Finding the biaxial strain in the (001) plane that gives VGa (Cmcm) a chosen maximum zone-centre phonon frequency without LO shift

The question here is at which biaxial strain in the (001) plane the maximum zone-centre phonon frequency without LO shift of VGa (Cmcm) reaches 330.1 cm⁻¹, within 1.0 cm⁻¹. I answered it with r2SCAN calculations in the unnamed plane-wave code. We were limited to runs at -1.5, -0.75, 0, +0.75 and +1.5 %.

I started at +0.75 %. This gives 313.0 cm⁻¹. The first result is too low. It is not yet clear which way to go. To find out, a run at -0.75 % follows. It gives 324.1 cm⁻¹. A straight line through the last two runs reaches the target at about -1.56 %. The nearest available setting is -1.5 %. It gives 330.1 cm⁻¹. The result matches 330.1 cm⁻¹ within the tolerance. So the search stops after three runs.